We look for the biaxial strain in the (110) plane that brings the strain normal to the plane of Zr2Hf2NbN5 (I4/mmm) to 0.9 %, within 0.1 %, calculating each setting with PET-OMat-S in UPET 0.3.1. The settings available for the runs are -2, -1, +1 and +2 %, and no others.

At +1 %, the first result is -0.5 %.

Our value is too low, and a crystal that is stretched in a plane usually gets thinner across it. The search therefore moves to -1 %, where we get 0.5 %.

The linear estimate from the last two runs puts the target near -1.8 %. We run at -2 %, the closest setting available, and get 1.0 %.

This meets the target of 0.9 % within the tolerance. The search is complete.